This search aims to find the biaxial strain in the (0001) plane at which Si2Ge (P-3m1) attains a density of 3.348 g/cm³, to within 0.009 g/cm³, using MACE-MPA-0 calculations in MACE 0.3.16. Runs were possible at 0, +1.2, +2.4 and +3.6 % and at no other settings, which limits the question to these points.

At +1.2 %, the initial run gives 3.287 g/cm³. The value so far was too low. Because stretching a crystal usually lowers its density, the next run used 0 %, which gave 3.345 g/cm³. That is close enough to the target of 3.348 g/cm³, and the search is complete after two runs.